Finding a crystal with a given Young's modulus among crystals of space group Pm-3m

The search ran over 10 crystals of space group Pm-3m, looking for a Young's modulus of 277 GPa within 10 GPa. Candidates were calculated one after another with LDA in VASP 6.6.1. Here is the mean nearest-neighbour distance for each candidate, as known from earlier calculations.

| candidate | mean nearest-neighbour distance (Å) |
|---|---|
| Sc3AuN | 2.3339 |
| ScHg3C | 2.4818 |
| YIn3N4 | 2.3382 |
| YAl3N4 | 2.1618 |
| NbO | 2.0984 |
| Y4Se3S | 2.7974 |
| Hf4CN3 | 2.2462 |
| Al3RhN | 2.1089 |
| RhRu3N | 2.1258 |
| Sc3InN | 2.3684 |

The choice was guided by earlier results for crystals of space group Pm-3m, where those with a larger mean nearest-neighbour distance mostly had a lower Young's modulus. We picked RhRu3N to start with, and it came out at 426 GPa. It was too high, so we went for a crystal with a larger mean nearest-neighbour distance. That was YIn3N4, at 2.3382 Å, and it came out at 276 GPa. That result met the target, and we were done after two runs.